# A crystal with a chosen ionisation energy among films that contain oxygen

This entry searches 15 films that contain oxygen for an ionisation energy of 6.85 eV within 0.10 eV, calculating one candidate at a time by PBEsol in the unnamed plane-wave code. The following table collects the mean nearest-neighbour distances of the candidates, taken from earlier calculations.

\begin{tabular}{lrrr}
\hline
candidate & crystal structure & film & mean nearest-neighbour distance (Å) \\
\hline
SrHfO3(001) & Pnma & 8.6 Å & 2.10 \\
MgSiO3(110) & Cmcm & 5.2 Å & 1.76 \\
GeO2(110) & rutile & 15.6 Å & 1.86 \\
CdO(10-10) & wurtzite & 9.4 Å & 2.12 \\
MgO(11-20) & P6\_3/mmc & 10.5 Å & 1.99 \\
MgZn4O5(110) & I4/mmm & 8.5 Å & 2.11 \\
K4IrO4(100) & I4/m & 15.6 Å & 2.22 \\
RuWO4(001) & P-42\_1m & 11.3 Å & 1.88 \\
Na2GaCoO4(010) & C2/m & 7.3 Å & 1.99 \\
SiGeO4(100) & P2\_1 & 13.0 Å & 1.63 \\
ThSO(100) & P4/nmm & 9.8 Å & 2.49 \\
NiWO4(001) & P2/c & 9.8 Å & 1.85 \\
MgSc2GeO6(010) & P2\_1/c & 10.6 Å & 1.92 \\
LaTaO4(010) & C2/c & 11.4 Å & 1.95 \\
ZrTiPb2O6(010) & Amm2 & 8.0 Å & 2.01 \\
\hline
\end{tabular}

For films that contain oxygen, earlier results show that a lower ionisation energy mostly comes with a larger mean nearest-neighbour distance. This guides my choice among the candidates. I start with K4IrO4(100) and obtain 1.51 eV. Since the result lies below the target, I choose a candidate with a smaller mean nearest-neighbour distance. It is SiGeO4(100) (1.63 Å), and the result is 6.98 eV. To bring the value down I take MgSiO3(110), whose mean nearest-neighbour distance of 1.76 Å is larger. It yields 6.80 eV. With this result the crystal matches the target, and I stop.